# Tuning the density of Cs2GeSnBr6 (P4/mmm) by share of Br replaced by Cl

Calculations with PBE+D3 in CP2K serve to establish the share of Br replaced by Cl at which Cs2GeSnBr6 (P4/mmm) attains a density of 3.93 g/cm³, within 0.04 g/cm³. The available runs are restricted to the settings 0, 33.3, 50, 83.3 and 100 %.

The initial run is made at 0 % and gives 4.17 g/cm³. Because the initial run was made at the extreme setting and its value was too high, the search could continue in one direction only. At 33.3 % the value is 3.93 g/cm³. This meets the target within the tolerance, and the search is concluded.